Calculations with LDA in the unnamed code are used to find which of 13 crystals that contain aluminium has an elastic constant C33 of 111.41 GPa to within 10.00 GPa, treating one candidate at a time. The table below lists the formation energy of each candidate, as obtained in earlier calculations.

```
candidate,structure,formation energy (eV/atom)
InAlN2,P3m1,-0.81
AlGa2N3,P3m1,-1.08
AlInO3,R3c,-2.60
Al3AsP2,P3m1,-0.56
AlFe7,I4/mmm,-0.11
ScAl2BiO6,P4/mmm,-2.81
ScAlGa2S6,R3,-1.13
ScAlGa2O6,R3,-2.89
AlAs,wurtzite,-0.47
MgSc4Al2Cd,R-3m,-0.36
ScAlO3,R-3,-3.61
Sc2AlCo,P4/mmm,-0.46
Al3Cd,P-6m2,0.06
```

For crystals that contain aluminium, the elastic constant C33 is mostly lower where the formation energy is higher, according to earlier results. This relation informs the selection.

The first crystal taken up is ScAlGa2S6, and its elastic constant C33 is found to be 149.81 GPa. To bring the result down, a candidate with a higher formation energy is needed. The next calculation is for InAlN2, with a formation energy of -0.81 eV/atom, and gives 330.39 GPa. The result for InAlN2 departs from the expected trend and lies further from the target. This indicates that the formation energy alone does not govern the outcome. The search proceeds nonetheless. Because the result lies above the target, the choice falls on a crystal with a higher formation energy, namely Al3Cd (0.06 eV/atom). The calculated value is 107.31 GPa. This crystal is therefore the one sought, and the search ends here.